The aim is a density of 5.2 g/cm³, within 0.2 g/cm³, among 12 crystals of space group P-3m1. Each candidate gets its own LDA calculation in VASP 6.6.1. For guidance, the table gives the known mean atomic mass of every candidate.

| candidate | mean atomic mass (u) |
|---|---|
| SrMg | 56.0 |
| Al3Pt2 | 94.2 |
| Mg2Sb3 | 82.8 |
| CaMg | 32.2 |
| SrAl2Ge2 | 57.4 |
| LiH | 4.0 |
| Li2RuN2 | 28.6 |
| MnO2 | 29.0 |
| Sn3Te2Se | 115.1 |
| Mg2PbN2 | 56.8 |
| CaZn2Sb2 | 82.9 |
| Ge2Sb2Te5 | 114.1 |

Within crystals of space group P-3m1, earlier results mostly pair a higher mean atomic mass with a higher density. The selection follows this.

The search starts with CaZn2Sb2, whose density comes out at 5.7 g/cm³.

With the value too high, Mg2Sb3 comes next for its lower mean atomic mass of 82.8 u, and it gives 5.2 g/cm³.

Found it. This crystal meets the tolerance after two runs.